Among 8 crystals of three elements, one was sought with an electronic permittivity of 2.015, within 0.100. The PBE calculations, run in VASP, took one candidate at a time. Earlier calculations had already given the band gap of each candidate, as listed below.

```
candidate  structure  band gap (eV)
SnCO4             Cc           1.66
Mg6TeSe5        P3m1           1.57
ZrSiO4         F-43m           4.88
BaMoO4        I4_1/a           4.01
CaPtF6           R-3           2.51
Rb2GeF6        Fm-3m           5.94
ScInO3           R3c           2.69
LiBeAs      P6_3/mmc           1.33
```

The choice of candidates drew on a pattern seen earlier in crystals of three elements: where the band gap was larger, the electronic permittivity was mostly lower.

LiBeAs was calculated first. Its electronic permittivity came to 11.051. Too high, and the search moved to a larger band gap, choosing ZrSiO4 (4.88 eV), which gave 2.311. That was too high, so the next candidate had a larger band gap: Rb2GeF6, with 5.94 eV. It gave 1.947. That was close enough to 2.015, so this crystal was the one the search had been looking for. It took three runs.